The task is to pick from 10 crystals that contain fluorine the one whose minimum direct gap comes within 0.2 eV of 3.1 eV. Calculations with WC in GPAW 26.7.0 are run for one candidate at a time.

For each candidate, the formation energy has been calculated before, and we gather these values in the table below.

```
candidate	formation energy (eV/atom)
LaH2F (P6/mmm)	-1.6353
SrMgF4 (P4/mmm)	-3.5645
SrCdF4 (P4/mmm)	-3.0135
GeF3 (Fm-3m)	-2.2708
ZnCd2F6 (P-3m1)	-2.1292
SrCaF4 (P4/mmm)	-3.9214
BaSrF4 (P4/mmm)	-3.8839
MgCd2F6 (P-3m1)	-2.5406
SiF3 (Fm-3m)	-2.5584
Sc3C2F (P-3m1)	-1.3768
```

For crystals that contain fluorine, earlier results indicate that formation energy and minimum direct gap mostly run against each other. A higher formation energy tends to mean a smaller value of minimum direct gap, and we let this steer the search.

Beginning with SiF3, we find 4.3 eV.

We are above the target and therefore move to a higher formation energy. For ZnCd2F6, at -2.1292 eV/atom, we find 3.4 eV.

Since the result is too high, we choose LaH2F, whose formation energy of -1.6353 eV/atom is higher. The calculation gives 2.4 eV.

We now check whether any candidate remains worth computing. The results collected so far, interpreted through the rule that guided the search, indicate that the wanted crystal has a formation energy between -2.1292 eV/atom and -1.6353 eV/atom. Among the untried candidates there is none with a formation energy in that range, so the search for 3.1 eV ends here after three runs. The closest value we reached was 3.4 eV, belonging to ZnCd2F6.